Screening crystals of three elements for a chosen minimum direct gap

Out of 9 crystals of three elements, which one has a minimum direct gap of 1.887 eV within 0.100 eV? Candidates are calculated one at a time with PBE in SIESTA to answer this.

Here are the values of mean nearest-neighbour distance for the candidates, all from earlier calculations:

```json
[
  {"candidate": "LaCuS2", "structure": "P2_1/c", "mean nearest-neighbour distance (Å)": 2.4970},
  {"candidate": "Pb2TeSe", "structure": "P3m1", "mean nearest-neighbour distance (Å)": 3.0637},
  {"candidate": "K2SiO3", "structure": "Cmc2_1", "mean nearest-neighbour distance (Å)": 1.9883},
  {"candidate": "Rb2PtCl4", "structure": "P4/mmm", "mean nearest-neighbour distance (Å)": 2.6320},
  {"candidate": "RbInTe2", "structure": "I4/mcm", "mean nearest-neighbour distance (Å)": 3.0978},
  {"candidate": "SrTiO3", "structure": "P4/mbm", "mean nearest-neighbour distance (Å)": 2.1334},
  {"candidate": "PbTiO3", "structure": "Amm2", "mean nearest-neighbour distance (Å)": 2.0095},
  {"candidate": "LaNbO4", "structure": "I4_1/a", "mean nearest-neighbour distance (Å)": 1.9903},
  {"candidate": "SrTiO3", "structure": "Amm2", "mean nearest-neighbour distance (Å)": 2.0730}
]
```

For crystals of three elements, earlier results show that the minimum direct gap is mostly smaller where the mean nearest-neighbour distance is larger, so the search follows that trend.

For the first candidate, K2SiO3, the calculated minimum direct gap is 3.972 eV. Being too high, this calls for a candidate with a mean nearest-neighbour distance that is larger. Rb2PtCl4, at 2.6320 Å, gives 1.945 eV. This is the crystal we were looking for, so the search stops here.